Screening crystals of space group P4/mmm that contain palladium for a chosen elastic constant C11

In this exercise, the elastic constant C11 of 12 crystals of space group P4/mmm that contain palladium is calculated candidate by candidate with PET-OMat-S in UPET, until one is found at 218 GPa within 4 GPa.

Earlier calculations provide the formation energy for every candidate. These values are collected below.

| candidate | formation energy (eV/atom) |
|---|---|
| FePd3 | -0.0980 |
| Fe3Co2Pd | -0.0304 |
| FePd | -0.0563 |
| PdRuSi4 | -0.2904 |
| Mn4Co3Pd | -0.0746 |
| InAuPd2 | -0.4427 |
| Ni2PdRuSi8 | -0.3357 |
| Co2PdRu | 0.2425 |
| Fe5Pd3Rh2 | -0.0412 |
| Y2CdPdSn4 | -0.5566 |
| PdRu | 0.2705 |
| Fe2Pd5Pt | -0.1286 |

Among crystals of space group P4/mmm that contain palladium, a higher formation energy has mostly gone together with a higher elastic constant C11 in earlier results. We use this tendency to choose among the candidates.

1. We begin with Ni2PdRuSi8, for which the calculation gives 170 GPa.
2. This is too low, so a crystal with a higher formation energy is taken next: FePd3, with a formation energy of -0.0980 eV/atom. It gives 216 GPa.

This crystal is therefore the one sought, and the search ends here.